**Target in-plane stress of ZnSiN2 (R3m) reached through the biaxial strain in the (0001) plane**

Calculations with vdW-DF in SIESTA 5.4.2 are used to find the biaxial strain in the (0001) plane at which ZnSiN2 (R3m) has an in-plane stress of 2.5 GPa, to within 0.5 GPa. Calculations are available for -1.5, -0.75, +0.75 and +1.5 % only.

Starting at -0.75 %, a value of -3.1 GPa is obtained. The result is too low, and more stretching needs more tensile stress. The next setting is therefore +0.75 %, for which 2.4 GPa is obtained. With this, the tolerance is satisfied. In total, two runs were made.